# The biaxial strain in the (001) plane needed for a target mean nearest-neighbour distance in TiRu (CsCl type)

The question for this entry: at which biaxial strain in the (001) plane does the mean nearest-neighbour distance of TiRu (CsCl type) reach 2.6585 Å, within 0.0009 Å? We answer it with MACE-MPA-0 calculations in MACE. Only -0.5, 0, +0.5 and +1 % are available as settings for a run.

At 0 % the result is 2.6646 Å.

Our last value was too high, and since stretching a crystal usually moves its atoms apart, we know where to look next. The run at −0.5 % gives 2.6588 Å.

The result lies within the tolerance, and we stop the search at this point.